Screening crystals of space group Pmn2_1 for a chosen minimum direct gap

The task is to find which of 16 crystals of space group Pmn2_1 reaches a minimum direct gap of 4.6 eV ±0.2 eV. Candidates are run one by one with r2SCAN in VASP. Geometries come from an earlier relaxation with PBEsol.

Known mean atomic mass of each candidate:

| candidate | mean atomic mass (u) |
|---|---|
| AgSbF4 | 50.94 |
| BaSrO4 | 48.16 |
| AlBN2 | 16.45 |
| TiGeO4 | 30.75 |
| KAsF4 | 31.67 |
| OsSnO | 108.31 |
| CdTeO4 | 50.67 |
| AgAsF4 | 43.13 |
| NaAsF4 | 28.98 |
| TaNbO5 | 50.55 |
| ScNbO4 | 33.64 |
| AgBiF4 | 65.47 |
| GeSnO4 | 42.56 |
| TiWO5 | 44.53 |
| Li3PO4 | 14.47 |
| CdSO4 | 34.74 |

The choice uses a trend from earlier results for crystals of space group Pmn2_1: where the mean atomic mass is higher, the minimum direct gap is mostly smaller.

First candidate GeSnO4, result 1.7 eV. As the value fell short of the target, Li3PO4, whose mean atomic mass is lower at 14.47 u, was calculated next and gave 6.9 eV. A straight line through the last two results puts the target at a mean atomic mass of about 26.89 u. Closest among those left is NaAsF4 (28.98 u), which gives 4.6 eV. That is the one, so no further candidates need to be checked.